This record covers a search among 9 crystals of space group P-4m2 that contain antimony for a lattice parameter a of 4.452 Å within 0.020 Å. The lattice parameter a of each candidate was calculated individually, using MACE-MPA-0+D3(BJ) in MACE. The candidates and their known mean atomic mass were as follows.

```
candidate    mean atomic mass (u)
GaAlSb2                      85.1
Al2Ga4Sb3P3                  65.9
Ga2SbP                       73.0
Al2SbP                       51.7
Ga4Sb2AsP                    78.5
InAlSb2                      96.3
Al2GaInSb4                   90.7
GaInSb2                     107.0
B2SbAs                       54.6
```

Among crystals of space group P-4m2 that contain antimony, earlier data showed mean atomic mass and lattice parameter a mostly rising together: a higher mean atomic mass usually meant a larger lattice parameter a. Candidates were picked accordingly. The search started with GaAlSb2, which gave 4.339 Å. To bring the value up, a higher mean atomic mass was needed. Al2GaInSb4, at 90.7 u, was calculated and returned 4.400 Å. By linear estimate, the target corresponded to a mean atomic mass of about 95.5 u. InAlSb2 was the closest remaining match at 96.3 u and gave 4.471 Å. The result met the target of 4.452 Å within the tolerance, so this was the crystal being sought.